Search over strain along [110] under uniaxial stress for a given volume per atom of Ca3PbO (Pm-3m)

For Ca3PbO (Pm-3m), we look for the strain along [110] under uniaxial stress at which the volume per atom equals 23.632 Å³ within a tolerance of 0.020 Å³. The answer is found by running MACE-MPA-0 calculations in MACE at several settings. Calculations in this data set can be run only at -1, 0, +1 and +2 %, and no intermediate settings are available.

The first run, at +1 %, gives 23.767 Å³. The result up to here was too high. Given that stretching a crystal usually gives it more volume, the appropriate next setting was −1 %, and it gave 23.473 Å³.

A straight line through the last two runs reaches the target at about +0.1 %. The nearest available setting is 0 %, and the run there gives 23.620 Å³. That result lies close enough to the target of 23.632 Å³, and no further runs were needed.